Target: an ionisation energy of 6.5 eV within 0.1 eV, among 12 films that contain arsenic. Each candidate was calculated individually with PBEsol using VASP 6.6.1.

Earlier calculations give the following values of the mean nearest-neighbour distance for the candidates.

```
candidate            crystal structure                     film  mean nearest-neighbour distance (Å)
Al2Ga3Sb4As(010)                    Cm                    8.6 Å                                2.567
BAsO4(100)                         I-4                    4.5 Å                                1.489
AlGa3AsP3(11-20)                   R3m                    9.7 Å                                2.350
In5SbAs4(100)                    I-4m2                    8.8 Å                                2.643
Ga2In3AsP4(010)                   Imm2                    8.1 Å                                2.437
MgGeAs2(110)                     I-42d                    6.3 Å                                2.445
Mg5Si5Bi2As8(11-20)                  –  10 Å, Bi at the surface                                2.411
AlGa4As4P(100)                   I-4m2                    8.0 Å                                2.408
SrEuAsI(11-20)                     R3m                    4.5 Å                                2.941
Al3SbAsP(010)                       Cm                    4.1 Å                                2.380
AlGaSbAs(11-20)                   P3m1                    6.3 Å                                2.499
CaZn2SbAs(11-20)                  P3m1                    4.3 Å                                2.591
```

Within films that contain arsenic, earlier results link a larger mean nearest-neighbour distance to a lower ionisation energy in most cases. The candidates were chosen on this basis.

The calculation for AlGa3AsP3(11-20), taken first, yields 5.3 eV.

Too low. Moving to a smaller mean nearest-neighbour distance, the next candidate is BAsO4(100) (1.489 Å), which yields 6.5 eV.

This crystal meets the criterion, and the search stops here.